The aim is to find the strain along [110] under uniaxial stress at which the mean nearest-neighbour distance of FeCo (CsCl type) reaches 2.440 Å, within 0.001 Å. This is determined from PBE calculations in VASP. Only the following settings can be computed: -3, -2, -1 and 0 %.

The initial run is at 0 %. It gives 2.461 Å.

So far the result is too high. It is known that stretching a crystal usually moves its atoms apart. This points to -2 % as the next setting, and it gives 2.440 Å. The result lies close enough to the target of 2.440 Å, so no further run is needed.